We search 10 cadmium-doped crystals for one with a substitution energy of 5.928 eV, within 0.300 eV, computing candidates one by one with r2SCAN in VASP.

Earlier calculations give the change in volume per atom of each candidate, listed below.

```
candidate,crystal structure,defect,change in volume (%)
TlS,I4/mcm,"Cd-doped, cell of 32 atoms",-2.7
SiC,zinc blende,"Cd-doped, cell of 54 atoms",1.9
Al3As2P,Cm,"Cd-doped, cell of 36 atoms",1.2
InAlSb2,R3m,"Cd-doped, cell of 28 atoms",0.8
Y4As2S3,P-6m2,"Cd-doped, cell of 27 atoms",-0.4
Cu2HgBr4,I-42m,"Cd-doped, cell of 35 atoms",-0.3
BPO4,I-4,"Cd-doped, cell of 30 atoms",15.9
ZnGeO3,R-3,"Cd-doped, cell of 40 atoms",2.1
Ga4PN3,P3m1,"Cd-doped, cell of 32 atoms",1.6
AlInSbP,P3m1,"Cd-doped, cell of 36 atoms",-0.9
```

Earlier results for cadmium-doped crystals show that those with a larger change in volume per atom mostly have a higher substitution energy. This guides the choice of candidates.

1. For Cd-doped InAlSb2, the first candidate, the result is 0.620 eV.
2. With the result too low, we turn to Cd-doped BPO4, which has a larger change in volume per atom (15.9 %). Result: 6.064 eV.

With this result, the crystal that was looked for is found after two runs.